Finding the share of Al replaced by In that gives AlN (wurtzite) a chosen band gap

At which share of Al replaced by In does the band gap of AlN (wurtzite) reach 2.453 eV, within 0.200 eV? Calculations with PBEsol in Quantum ESPRESSO answer this. The choice is limited to 0, 25, 50, 75 and 100 %, since runs are possible only there.

Starting at 75 %, the value is 0.541 eV.

This is too low, and one run does not show which way to go, so a second run follows at 50 %. It gives 1.303 eV.

Right direction, not far enough: the next run, at 0 %, gives 4.088 eV.

A linear estimate from the last two runs puts the target near 29 %. The closest available setting is 25 %, which gives 2.584 eV.

The search therefore ends, since the result is within the tolerance.

The table below lists all runs in the order in which they were made.

\begin{tabular}{lr}
\hline
share replaced (\%) & band gap (eV) \\
\hline
75 & 0.541 \\
50 & 1.303 \\
0 & 4.088 \\
25 & 2.584 \\
\hline
\end{tabular}